I looked for the pressure that gives NbSe2 (P6_3/mmc) a lattice parameter c of 12.054 Å, allowing 0.020 Å either way. The calculations use PBE+D3(BJ) in VASP 6.6.1. The available runs cover 0, 1, 2 and 3 GPa and nothing in between.

At 2 GPa the result is 11.940 Å. With the value too low, I used what is known from physics: pressure usually shortens the lattice parameters. That pointed me to 0 GPa, and the run gave 12.168 Å. A straight line through the last two runs reaches the target at about 1.0 GPa. The nearest setting available is 1 GPa, which gives 12.040 Å. This result meets the target within the tolerance, and three runs were enough.